For MgBeO2 (P3m1), we look for the thickness of a film with (11-20) faces that gives a surface energy of 0.565 J/m² (within 0.020 J/m²). Calculations with PBEsol in Quantum ESPRESSO 7.5 will tell us. The available settings are 4.5, 7.5, 10.5 and 13.5 Å. No values in between can be computed here.

First try: 7.5 Å. This gives 0.696 J/m². Too high. We need a second point to see which way the value moves. At 4.5 Å it is 0.927 J/m². The value moved away from the target. We reverse and run at 10.5 Å. This gives 0.602 J/m². We are closer, yet not there. Going further, to 13.5 Å, we get 0.559 J/m². The result lies within the tolerance. The search is over after four runs.